# Finding the pressure at which TiC (rock salt) reaches the wanted mean nearest-neighbour distance

At which pressure does the mean nearest-neighbour distance of TiC (rock salt) come to 2.1241 Å, within 0.0010 Å? We answer this with AM05 calculations in VASP. At present, runs can be done only at 0, 3, 6 and 9 GPa.

At 3 GPa, the first run gives 2.1383 Å. It is known that pressure usually brings the atoms closer together. With the value too high, the next setting is 9 GPa, and it gives 2.1238 Å. This is within tolerance of the target, so the search ends.